The task is to find the strain along [010] under uniaxial stress that brings the static permittivity of Si2GeSnO8 (P2/m) to 13.73, within 0.04, with PBE calculations in VASP 6.6.1. No settings other than 0, +1, +2 and +3 % were accessible to the calculations.

A first calculation at +1 % gives 13.48. This is too low, and a single run does not show which way to go, so a second run is made at +3 %. It gives 14.13.

A straight line through the last two runs reaches the target at about +1.8 %. The nearest available setting, +2 %, gives 13.74. With 13.74 at +2 %, the target is met after three runs.

In order of execution, the runs are as follows.

| strain (%) | static relative permittivity |
|---|---|
| 1 | 13.48 |
| 3 | 14.13 |
| 2 | 13.74 |